At what biaxial strain in the (001) plane does the strain normal to the plane of La2Al3In (Pmm2) come to 1.15 %, within a tolerance of 0.10 %? This is settled by calculations at the PBEsol level in the unnamed code. Calculations are, however, available only at -2, -1, +1 and +2 %, so the answer must be drawn from these settings alone.

The calculation at +2 % returns −0.95 %. Because a crystal that is stretched in a plane usually gets thinner across it, a value that is too low indicates which side of the range to explore. The next run, at −1 %, yields 0.55 %. On a linear estimate, the target should be met at approximately −2.2 %. The closest setting on offer is −2 %, and there the result is 1.16 %. The target of 1.15 % is thereby met to within the tolerance, and the search stops here.